Among 16 crystals of three elements, the aim is a mean nearest-neighbour distance of 1.93 Å within 0.03 Å. Candidates are calculated one after another with r2SCAN in VASP. For each candidate, the table gives the known mean atomic mass.

| candidate | mean atomic mass (u) |
|---|---|
| Hg2SeS (P-4m2) | 128 |
| AuSiAs (half-Heusler) | 100 |
| Ge2SnS3 (P4/mmm) | 60 |
| Ga4PN3 (P3m1) | 44 |
| HgSO4 (F-43m) | 49 |
| Zr3Hf5S4 (Cm) | 108 |
| Al2CO (I-42d) | 20 |
| Bi3As5Te6 (Pm) | 126 |
| ZrTiS4 (R-3m) | 45 |
| Ga4P3N (Cm) | 48 |
| ZrTiN2 (Cmmm) | 42 |
| Al4AsP3 (R-3m) | 34 |
| MgSnO3 (Cmcm) | 38 |
| MgCo6P4 (P-6m2) | 46 |
| Mg2SeS (P3m1) | 40 |
| Li2CdGe (Heusler) | 50 |

Guiding the choice is a trend seen in earlier results for crystals of three elements: a higher mean atomic mass mostly goes with a larger mean nearest-neighbour distance.

For AuSiAs, the first candidate, the result is 2.68 Å. Too high. Moving to a lower mean atomic mass, the next choice is Al4AsP3 (34 u), which yields 2.52 Å. For Al2CO, chosen for its lower mean atomic mass of 20 u after a result that was too high, the calculation gives 1.92 Å. With this crystal found, the search is complete after three runs.